### Solution: choosing the strain along [100] under uniaxial stress that gives MnNiF4 (Cmmm) its wanted mean nearest-neighbour distance

The task is to find the strain along [100] under uniaxial stress at which MnNiF4 (Cmmm) has a mean nearest-neighbour distance of 2.008 Å, within 0.001 Å. The runs use PBEsol in GPAW. The setting must be one of -2.4, -1.6, -0.8 and 0 %, as no other runs are possible.

To begin, −1.6 % is tried, giving 2.015 Å.

Here the value is too high. It is known that stretching a crystal usually moves its atoms apart, so −2.4 % is chosen next. The run gives 2.009 Å. The search therefore ends here, after two runs, with a result close enough to 2.008 Å.